### Which of the crystals of three elements has the wanted effective electron mass

Here the candidates are 12 crystals of three elements, and the target is an effective electron mass of 0.543 mₑ within 0.080 mₑ. We compute it with PBEsol in SIESTA 5.4.2 for one crystal at a time.

The table below lists the minimum direct gap for each candidate, taken from earlier calculations.

| candidate | minimum direct gap (eV) |
|---|---|
| WSiO5 (Pm) | 2.718 |
| KZnF3 (cubic perovskite) | 5.591 |
| LiAlO2 (R-3m) | 6.279 |
| YGaN2 (R-3m) | 1.844 |
| LiBS2 (R3m) | 1.095 |
| Mg4ZnSe5 (C2/m) | 1.380 |
| KScF4 (I-4m2) | 5.944 |
| Cs6Br4O (R-3c) | 2.092 |
| Li9P2N (R-3m) | 1.371 |
| Cs4SnS4 (P-43m) | 2.182 |
| AlGa4N5 (I-4m2) | 2.119 |
| MgZr2O5 (Cmcm) | 4.376 |

In earlier work on crystals of three elements, crystals with a larger minimum direct gap mostly had a larger effective electron mass. We rely on this trend, within crystals of three elements, to pick the next candidate.

The first candidate is AlGa4N5, and its effective electron mass comes out as 0.184 mₑ. The result is below target, so WSiO5, with a larger minimum direct gap of 2.718 eV, is next. It gives 2.289 mₑ. From the last two results, a linear estimate gives a minimum direct gap of about 2.221 eV. Among the crystals not yet calculated, Cs4SnS4 is closest with 2.182 eV. Its result is 0.560 mₑ. That makes it the crystal we set out to find.